Target minimum direct gap 3.246 eV, tolerance 0.200 eV, among 13 crystals of three elements. Calculations one candidate at a time, r2SCAN+D3(BJ) in the unnamed code.

Candidates and their formation energy from prior calculations:

| candidate | structure | formation energy (eV/atom) |
|---|---|---|
| NaTaO2 | P6_3/mmc | −2.49 |
| H8C13O | P2/c | −0.09 |
| HfZnF6 | R-3 | −3.50 |
| NbAlO4 | Pbcn | −3.10 |
| HfSiO4 | I4_1/amd | −3.49 |
| In4AsP3 | Cm | −0.36 |
| Ba3MoO6 | C2/m | −2.83 |
| AlAgSe2 | P3m1 | −0.64 |
| Zr3HfS8 | P-4m2 | −1.66 |
| CSO | R3m | −0.60 |
| InSbS | C2/m | −0.48 |
| In4Se3S | P3m1 | −0.69 |
| Y2Zr2O7 | Fd-3m | −3.83 |

The choice of candidate relies on earlier results for crystals of three elements, in which a higher formation energy mostly came with a smaller minimum direct gap.

1. First candidate: HfZnF6, with a minimum direct gap of 7.393 eV.
2. The result is too high. The next candidate is In4Se3S, with a higher formation energy of −0.69 eV/atom. It gives 0.941 eV.
3. The last two results, joined by a straight line, place the target near a formation energy of −1.69 eV/atom. Of the remaining candidates, Zr3HfS8 (−1.66 eV/atom) is closest. Result 1.169 eV.
4. Being below the target, this result points to a crystal with a lower formation energy. NbAlO4, whose formation energy is −3.10 eV/atom, gives 3.332 eV.

That matches the target within tolerance. The search ends with this crystal.